This search concerns 9 crystals of space group Pnma, of which one with a volume per atom within 0.50 Å³ of 19.72 Å³ is to be found. Each candidate is evaluated separately in the unnamed plane-wave code with r2SCAN+D3(BJ)-ATM. The mean atomic mass is known for all candidates, as shown in the table.

```
candidate  mean atomic mass (u)
MoTeSe                      101
LaLuO3                       72
PdGe                         90
Li3PO4                       14
MoSeS                        69
ZrS2                         52
LaLuS3                       82
LaLuSe3                     110
AgSbS                        87
```

For crystals of space group Pnma, earlier results indicate that the volume per atom is mostly larger where the mean atomic mass is higher. The candidates are chosen on this basis.

A first calculation for MoTeSe gave a volume per atom of 23.63 Å³.

Since the value was above the target, LaLuS3 was tried next, with a lower mean atomic mass of 82 u. The result was 24.06 Å³.

This step, with LaLuS3, went the wrong way despite the rule of thumb, and the mean atomic mass alone clearly does not settle the matter. The search is continued. To bring the value down, the search moved to a lower mean atomic mass: MoSeS, with 69 u, gave 19.60 Å³.

With this result inside the tolerance, the search among the crystals was concluded after three runs.